We search 13 crystals that contain gallium for a formation energy of -1.010 eV/atom, allowing a tolerance of 0.100 eV/atom. Each candidate is treated individually with the unnamed plane-wave code at the r2SCAN+D4 level. The following table gives the volume per atom of the candidates, taken from previous calculations.

```
candidate         structure  volume per atom (Å³)
GaInCdO4               Imma                  12.5
GaIn2As3               P3m1                  26.3
ZnGa2CdCu2S6             P1                  19.5
GaInCu2O4             P-6m2                  12.2
Ga2PN                Pmn2_1                  15.2
AlGaO3                  R32                   9.0
Be2GaCuS4             I-42m                  16.2
Ga3Tl3TeSe5              Cm                  28.9
GaInSe2              P6_3mc                  27.2
AlGa2Cd3Bi3Te3           Cc                  33.2
Al2Ga2SiO8             C2/m                  10.0
GaSb            zinc blende                  28.4
Al2GaAs2P              P3m1                  21.8
```

For crystals that contain gallium, prior data suggest that the volume per atom and the formation energy rise together: a larger volume per atom mostly coincides with a higher formation energy. This relation is used to guide the search.

The first candidate is Ga3Tl3TeSe5, with a calculated formation energy of -0.436 eV/atom. With the result too high, Al2GaAs2P is selected for its smaller volume per atom (21.8 Å³). Its calculated value is -0.590 eV/atom. This result is too high, so a crystal with a smaller volume per atom is chosen next: ZnGa2CdCu2S6, with a volume per atom of 19.5 Å³. It gives -0.800 eV/atom. A linear estimate places the target at a volume per atom of about 17.2 Å³. Among the candidates still available, Be2GaCuS4 (16.2 Å³) lies nearest and returns -1.015 eV/atom. Its result meets the target of -1.010 eV/atom, so this is the crystal that was looked for.